### Si3Ge3Sn2 (P3m1): finding the pressure that gives the wanted density

For Si3Ge3Sn2 (P3m1), at which pressure does the density come to 4.95 g/cm³ within 0.03 g/cm³? This is settled by rev-vdW-DF2 calculations in VASP. Worth bearing in mind that runs are limited to 0, 2, 4 and 8 GPa.

First run at 0 GPa: 4.46 g/cm³. Current result too low. Physically, pressure raises the density. That points towards 4 GPa, which returns 4.73 g/cm³.

By a linear estimate the target sits at about 7.3 GPa, so the next run is at the nearest available setting, 8 GPa. Result: 4.96 g/cm³. This meets the target of 4.95 g/cm³ to within the tolerance, and the search ends.